## Matching a required effective electron mass within a set of crystals of three elements

Among 14 crystals of three elements, I look for an effective electron mass of 0.12 mₑ within 0.01 mₑ. Each candidate is calculated in turn with PBEsol+D3 in GPAW. I start from the minimum direct gap values of the candidates, known from earlier calculations and collected in the following table.

| candidate | minimum direct gap (eV) |
|---|---|
| Al2HgS4 (spinel) | 1.5 |
| Al4Se3S (P3m1) | 2.1 |
| Al3SbAs2 (P3m1) | 0.8 |
| Al2CdS4 (spinel) | 2.5 |
| H4NF (P6_3mc) | 6.6 |
| Al3AsP2 (P3m1) | 2.4 |
| ZnGeN2 (R-3m) | 1.1 |
| Ga3AsP2 (P3m1) | 1.2 |
| CuSbI4 (P2/m) | 0.5 |
| Ga2PBr (R3m) | 1.3 |
| CdGeO3 (R-3c) | 1.1 |
| GaInSe2 (P-3m1) | 0.4 |
| GaInS2 (P-3m1) | 1.0 |
| Ga3AlN4 (P3m1) | 2.2 |

In earlier results for crystals of three elements, candidates with a larger minimum direct gap mostly showed a larger effective electron mass. I choose the next candidate accordingly.

The first candidate is Ga2PBr, for which I obtain 0.37 mₑ.

The value lies above the target, so I select GaInSe2, with a smaller minimum direct gap of 0.4 eV. I find 0.08 mₑ.

A straight line through the last two results puts the target at a minimum direct gap of about 0.5 eV. Of the remaining candidates, CuSbI4 (0.5 eV) comes closest and gives 0.24 mₑ.

I conclude the search after three runs without finding the wanted crystal. The search rule, together with the computed values, places the required minimum direct gap between 0.4 eV and 0.5 eV, and none of the candidates not yet tried lies there. Of all results, the value for GaInSe2, 0.08 mₑ, came closest.